# Finding the right strain along [010] under uniaxial stress for a target uniaxial stress in CsGaS2 (C2/c)

Using PET-OMat-S in UPET, I looked for the strain along [010] under uniaxial stress at which the uniaxial stress of CsGaS2 (C2/c) equals 0.13 GPa to within 0.01 GPa. Only the following settings could be computed: -1, -0.5, +0.5 and +1 %.

I started at -0.5 % and got -0.07 GPa. So far the value was too low. It is well established that more stretching needs more tensile stress, so the next setting to try was +0.5 %, and it gave 0.06 GPa. Fitting a straight line to the last two runs points to about +1.04 %. The nearest setting, +1 %, gives 0.13 GPa. This falls within the tolerance, and I stopped there.

The table below lists every run I have just described, in the order in which I carried them out.

```
strain (%),uniaxial stress (GPa)
-0.5,-0.07
0.5,0.06
1,0.13
```